The aim is to find, among 12 chlorine-doped crystals, a crystal whose change in volume per atom equals 1.54 % to within 0.20 %. Candidates are evaluated successively by SevenNet-0 calculations with SevenNet. Earlier calculations provide the distance to the site's neighbours for every candidate, as summarised in the following table.

\begin{tabular}{lrrr}
\hline
candidate & crystal structure & defect & mean distance to neighbours (Å) \\
\hline
Zn3SeS2 & P3m1 & Cl-doped, cell of 24 atoms & 2.585 \\
Ba2HfTaO6 & P4/mmm & Cl-doped, cell of 30 atoms & 2.368 \\
ZrHf2NbN4 & Cmmm & Cl-doped, cell of 32 atoms & 2.495 \\
CdS & P6\_3mc & Cl-doped, cell of 48 atoms & 2.809 \\
HgS & zinc blende & Cl-doped, cell of 32 atoms & 2.947 \\
NbVIr2O8 & Pmmm & Cl-doped, cell of 24 atoms & 2.348 \\
IrRu3O8 & R-3 & Cl-doped, cell of 24 atoms & 2.221 \\
Ba2ScTaO6 & Amm2 & Cl-doped, cell of 30 atoms & 2.502 \\
Ba2I2O & Ibam & Cl-doped, cell of 50 atoms & 3.019 \\
Li5CuSO2 & P4/mmm & Cl-doped, cell of 36 atoms & 2.789 \\
Be3CuO4 & Amm2 & Cl-doped, cell of 32 atoms & 2.151 \\
YTaO4 & P2/c & Cl-doped, cell of 24 atoms & 2.468 \\
\hline
\end{tabular}

For chlorine-doped crystals, prior data suggest that the distance to the site's neighbours and the change in volume per atom move in opposite directions: a larger distance to the site's neighbours mostly coincides with a smaller change in volume per atom. This relation is used to guide the search.

Calculation of the change in volume per atom of Cl-doped Be3CuO4, the first candidate, gives 4.60 %. The value lies above the target. The next candidate, Cl-doped Ba2ScTaO6, has a larger distance to the site's neighbours of 2.502 Å and gives 3.10 %. A linear estimate places the target at a distance to the site's neighbours of about 2.867 Å. Among the candidates still available, Cl-doped CdS (2.809 Å) lies nearest and returns 0.77 %. A linear estimate from the two most recent results suggests a distance to the site's neighbours of approximately 2.708 Å. The nearest remaining candidate is Cl-doped Li5CuSO2, with 2.789 Å, which yields 0.13 %. Contrary to the rule of thumb, Cl-doped Li5CuSO2 moved the result away from the target. Evidently the distance to the site's neighbours does not account for everything, and the search goes on. With the result too low, Cl-doped Zn3SeS2 is selected for its smaller distance to the site's neighbours (2.585 Å). Its calculated value is 1.56 %. Cl-doped Zn3SeS2 meets the target with 1.56 %, after five runs.